At which shear strain between [11-20] and [1-100] does La2O3 (P-3m1) reach a band gap of 3.730 eV, within 0.010 eV? We answer this with PBEsol calculations in Quantum ESPRESSO. Any run has to use one of 0, +1.8, +3.6 and +5.4 %.

At 0 %, the first result is 3.784 eV. Because the first run already sat at one end of the range and came out too high, the search can only move to one side. With +3.6 %, the result is 3.699 eV. Linearly, the last two runs point to about +2.3 %. Running at +1.8 %, the nearest available, yields 3.752 eV. Since 3.730 eV falls between the results for the neighbouring settings +1.8 % and +3.6 %, and neither is within the tolerance, the search stops here. The nearer result is that of +1.8 %, 3.752 eV. A straight line between the two reaches the target at roughly +2.5 %.